# Search among crystals that contain nickel for a target transverse speed of sound

The question was which of 12 crystals that contain nickel had a transverse speed of sound of 2.32 km/s, within 0.04 km/s. It was answered by PET-OMat-S calculations in UPET 0.3.1, one candidate after another.

For each candidate, the volume per atom from earlier calculations is given here.

| candidate | structure | volume per atom (Å³) |
|---|---|---|
| NiRhRu | P3m1 | 13.03 |
| HfNiPb | half-Heusler | 19.88 |
| Al4NiPtIr2 | Pm | 13.94 |
| Co2Ni3Ru3 | P-4m2 | 11.97 |
| NiPt3W | Cm | 14.66 |
| Ni3Pd | Pmmn | 12.02 |
| Ti2Ni | antifluorite | 16.64 |
| MnFe3Co2Ni2 | Fmmm | 11.63 |
| GaNiCu | P3m1 | 12.65 |
| CoNiCu2 | I-4m2 | 11.28 |
| Al2NiPt5 | I4/mmm | 14.51 |
| YNiPt4 | Cmmm | 17.34 |

Earlier results for crystals that contain nickel showed that those with a larger volume per atom mostly had a lower transverse speed of sound. This guided the choice of candidates. The first calculation, for Ti2Ni, gave a transverse speed of sound of 1.43 km/s. Being too low, this pointed to a crystal with a smaller volume per atom. The choice was Co2Ni3Ru3, with 11.97 Å³, and it gave 3.13 km/s. From the last two results, a straight line pointed to a volume per atom of about 14.20 Å³. The remaining crystal closest to this was Al4NiPtIr2, with 13.94 Å³. Its result was 2.62 km/s. A straight line through the last two results put the target at a volume per atom of about 15.10 Å³. Of the crystals left, NiPt3W came nearest (14.66 Å³), and it gave 2.27 km/s. The straight line through the two latest results met the target at a volume per atom of about 14.56 Å³, and Al2NiPt5, at 14.51 Å³, was the nearest candidate left. It gave 2.30 km/s. The value was within the tolerance, so this crystal was taken as the result of the search.